The task is to find which of 12 crystals of space group R3m has a density of 7.14 g/cm³, within 0.10 g/cm³. The density is calculated with LDA in GPAW, one candidate at a time.

Before any calculation, we have the mean atomic mass of each candidate, as listed below.

| candidate | mean atomic mass (u) |
|---|---|
| ZnAlAsS | 49.8 |
| Al2PN | 24.7 |
| ScGaAsP | 55.1 |
| ZrAs | 83.1 |
| MgHgSe2 | 95.7 |
| BiSbS3 | 85.4 |
| InBP2 | 46.9 |
| SiGe9 | 68.2 |
| BiSbSe3 | 113.5 |
| Y2Ni2SiTe | 75.1 |
| MgPbTeSe | 109.5 |
| BiSbTe3 | 142.7 |

Earlier results for crystals of space group R3m show that those with a higher mean atomic mass mostly have a higher density. This guides the choice of the next candidate.

We begin with BiSbTe3 and obtain 7.53 g/cm³.

This is too high, so the next candidate should have a lower mean atomic mass: MgPbTeSe, with a mean atomic mass of 109.5 u. It gives 6.98 g/cm³.

The two latest results, taken on a straight line, point to a mean atomic mass of roughly 119.2 u. We choose BiSbSe3, whose mean atomic mass of 113.5 u is the nearest remaining, and obtain 7.21 g/cm³.

The result meets the target of 7.14 g/cm³ within the tolerance, and this crystal is the one sought.